## Selection of a crystal from crystals that contain indium by its formation energy

Among 10 crystals that contain indium, one with a formation energy of -1.2828 eV/atom (within 0.0300 eV/atom) is sought. Candidates are calculated one after the other with PBEsol in VASP 6.6.1. For each candidate, the mean atomic mass is already available:

```json
[
  {"candidate": "InAu2Bi", "structure": "P-6m2", "mean atomic mass (u)": 179},
  {"candidate": "InCuAu2", "structure": "I4/mmm", "mean atomic mass (u)": 143},
  {"candidate": "InAu2BiO4", "structure": "P-3m1", "mean atomic mass (u)": 98},
  {"candidate": "InAuO", "structure": "P4/mmm", "mean atomic mass (u)": 109},
  {"candidate": "Ta6InSn", "structure": "Pm-3", "mean atomic mass (u)": 165},
  {"candidate": "GaIn6As5P2", "structure": "R3m", "mean atomic mass (u)": 85},
  {"candidate": "In6As5P", "structure": "P3m1", "mean atomic mass (u)": 91},
  {"candidate": "InAg7AuSn", "structure": "Pm", "mean atomic mass (u)": 119},
  {"candidate": "InSnO4", "structure": "I-4m2", "mean atomic mass (u)": 50},
  {"candidate": "MgIn2SnAs4", "structure": "Aem2", "mean atomic mass (u)": 84}
]
```

Previous results on crystals that contain indium were used as a guide. For these, a higher mean atomic mass has mostly been accompanied by a higher formation energy.

1. Starting with In6As5P, a value of -0.1916 eV/atom is found.
2. As the result is above the target, InSnO4 was chosen next for its lower mean atomic mass (50 u). This gives -1.2904 eV/atom.

With the target of -1.2828 eV/atom matched within tolerance, the search ends at this crystal after two runs.